At which pressure does the band gap of NaAuC2N2 (R-3) reach 1.6 eV, within 0.1 eV? optB88-vdW calculations in VASP answer this. The structures come from a prior relaxation with r2SCAN. Runs are possible at 0, 2.5, 5, 7.5 and 10 GPa, and at no other setting.

The search begins at 10 GPa, which gives 0.2 eV. The first run uses the extreme setting and gives a value that is too low. Only settings on one side remain, so the search moves to 7.5 GPa, which gives 0.4 eV.

The value approaches the target without reaching it, so we run at 5 GPa. The result is 0.7 eV. Through the last two results, a straight line hits the target near -2.5 GPa. At 0 GPa, the nearest setting we can use, we get 1.5 eV. We accept this result, since it falls within the tolerance around the target 1.6 eV. The search ends after four runs.

The following table collects the runs in the sequence in which they are carried out.

```json
[
  {"pressure (GPa)": 10, "band gap (eV)": 0.2},
  {"pressure (GPa)": 7.5, "band gap (eV)": 0.4},
  {"pressure (GPa)": 5, "band gap (eV)": 0.7},
  {"pressure (GPa)": 0, "band gap (eV)": 1.5}
]
```